We look for the pressure at which the mean nearest-neighbour distance of AlInAsP (Pmm2) reaches 2.4360 Å, within 0.0009 Å, using PBE+D3(BJ) in Quantum ESPRESSO 7.5. We can run at 0, 0.5, 1 and 1.5 GPa only.

At 0.5 GPa, the first result is 2.4418 Å. The value so far is too high. Since pressure usually brings the atoms closer together, the next run uses 1 GPa, which gives 2.4361 Å. The target of 2.4360 Å is thus met within the tolerance after two runs.